The search is for one of 16 crystals of space group P-3m1 with a formation energy of −0.6816 eV/atom, give or take 0.0600 eV/atom. Each candidate is calculated in turn with optB88-vdW in CP2K 2026.2. From previous calculations, the candidates have these values of volume per atom:

```
candidate,volume per atom (Å³)
Hf3Se2S4,23.3
Zr3Se2S4,23.8
PtSnTe4,29.6
ZrV2N3,9.9
Al2GaInSe6,25.0
Ge3Se2S4,21.5
TaSnS4,21.4
Hf2CN4,12.3
ZrTaN2,11.7
CaLa2Ti,33.1
ZrTi2N3,10.5
Y2GaInSe6,29.9
PtSnSe4,24.3
Sn3Se2S4,24.8
Pb2Bi2Te5,37.5
ZrW2N3,10.8
```

Earlier results for crystals of space group P-3m1 offer a useful guide: those with a larger volume per atom mostly have a higher formation energy as well.

1. The search begins with ZrTaN2, giving −1.4397 eV/atom.
2. The value lies below the target. A crystal with a larger volume per atom should help, so Ge3Se2S4 (21.5 Å³) is next, giving −0.2483 eV/atom.
3. The value lies above the target. A crystal with a smaller volume per atom should help, so Hf2CN4 (12.3 Å³) is next, giving −1.4254 eV/atom.
4. The last two results, joined by a straight line, reach the target at a volume per atom of about 18.1 Å³. Among the remaining crystals, TaSnS4 is nearest with 21.4 Å³, giving −0.7025 eV/atom.

With −0.7025 eV/atom, TaSnS4 is within range of −0.6816 eV/atom, and the search ends after four runs.